At which biaxial strain in the (0001) plane does the volume per atom of ZrN (NiAs type) come to 11.77 Å³, within 0.03 Å³? This is found out here by a series of calculations with r2SCAN, carried out in VASP. It should be kept in mind that runs are possible at -1.6, -0.8, 0, +0.8 and +1.6 % and at no other settings.

The search is started at 0 %, where 12.07 Å³ is obtained.

The result obtained so far is too high. This can be corrected by using the fact that stretching a crystal usually gives it more volume. On that basis -1.6 % is chosen, giving 11.77 Å³. The required accuracy has been reached, and the search is finished with two runs.